We want to find the strain along [001] under uniaxial stress at which the volume per atom of GaAs (zinc blende) reaches 23.762 Å³, within 0.020 Å³. To answer this, we run PBE calculations in VASP. Only the following settings can be computed: -1.5, 0, +1.5 and +3 %.

We start with +1.5 % and obtain 23.909 Å³.
The result is too high. Physics helps with the next choice here: stretching a crystal usually gives it more volume. Following this, we move to -1.5 %, which gives 23.617 Å³.
Fitting a straight line to the last two points, we expect the target at roughly 0.0 %. The closest available choice, 0 %, yields 23.759 Å³.
This is within the tolerance, so the search ends here.